This entry searches 11 crystals of two elements for an energy of the first bright exciton of 3.7 eV within 0.1 eV, calculating one candidate at a time by G0W0+BSE in VASP. Before these calculations I relaxed the crystal structures with a different method, r2SCAN. The table below gives the known mean atomic mass of all candidates.

```
candidate        mean atomic mass (u)
MgO (R-3m)                      20.15
SiS2 (I-42d)                    30.74
NaN3 (C2/m)                     16.25
SiSe2 (I-42d)                   62.01
Al2O3 (C2/m)                    20.39
CaF2 (fluorite)                 26.02
TiO2 (Fd-3m)                    26.62
ZnO2 (Pa-3)                     32.46
LiN3 (C2/m)                     12.24
GeO2 (P3_121)                   34.88
MgO (rock salt)                 20.15
```

Earlier results for crystals of two elements show that those with a higher mean atomic mass mostly have a lower energy of the first bright exciton, and I use this to guide the choice.

For CaF2, the first candidate, the result is 9.8 eV.

That is too high, so I turn to a crystal with a higher mean atomic mass: SiSe2, whose mean atomic mass is 62.01 u. It gives 3.8 eV.

This crystal meets the target of 3.7 eV, so the search ends here.